Target: bulk modulus = 26.4 GPa ± 1.0 GPa. Candidates: 8 crystals of space group P-6m2. Method: PBE+D3 in CP2K 2026.2, one candidate per run.

The mean nearest-neighbour distance of each candidate is known from earlier calculations and is listed below.

| candidate | mean nearest-neighbour distance (Å) |
|---|---|
| AlBSbN | 2.01 |
| Ga2SeS | 2.42 |
| InBPN | 1.98 |
| Ba2Ag2AsP | 2.91 |
| GaInTeSe | 2.63 |
| Ba2Ag2BiP | 3.01 |
| AlBAsN | 1.88 |
| In2SeS | 2.61 |

Among crystals of space group P-6m2, a larger mean nearest-neighbour distance has in earlier results mostly gone with a lower bulk modulus. The choice of candidates follows this rule.

1. Starting with In2SeS, the calculated bulk modulus is 30.2 GPa.
2. The value is above the target, which calls for a larger mean nearest-neighbour distance. GaInTeSe, at 2.63 Å, gives 27.0 GPa.

The tolerance is met, and this crystal is the one looked for. The search took two runs.